The task is to find the share of Cd replaced by Zn at which the mean nearest-neighbour distance of CdHgTeS (R3m) reaches 2.522 Å, within 0.008 Å. We answer this with PBEsol calculations in the unnamed plane-wave code. Calculations are available only at the following settings: 0, 33.3, 66.7 and 100 %.

The first run, at 0 %, gives 2.598 Å. The first run used the setting at one end of the available range, and its result was too high. That leaves only the settings on one side, so the workflow moves on to 33.3 %, which gives 2.519 Å. With that, the target is reached within the tolerance and the workflow stops.